Using PBEsol in Quantum ESPRESSO 7.5, we calculate the effective hole mass of 10 crystals of four elements one after another until one reaches 0.188 mₑ within 0.040 mₑ. We collect the band gap of the candidates, taken from earlier calculations, in the following table.

```
candidate,band gap (eV)
Li2CdSnS4 (Pmn2_1),1.933
Hf3TiNi4Si4 (P-43m),0.717
Al3InAs2P2 (R3m),1.272
Ca2Zn2S3O (Pmm2),1.587
Zn5CdTe3Se3 (P31m),0.537
BaTiAl2O6 (I-42m),1.478
Zn3HgSe2S2 (Amm2),0.691
Ba2SrTi3O9 (P4mm),1.824
Ca2TiSnO6 (Pmm2),2.805
TaPb2BiO6 (Amm2),1.451
```

The choice follows a trend from earlier results for crystals of four elements: those with a larger band gap mostly show a larger effective hole mass. A first calculation for BaTiAl2O6 gives 1.129 mₑ. The value exceeds the target, and we choose Zn5CdTe3Se3, whose band gap is smaller at 0.537 eV. It gives 0.199 mₑ. This crystal meets the requirement, and no further candidates need checking.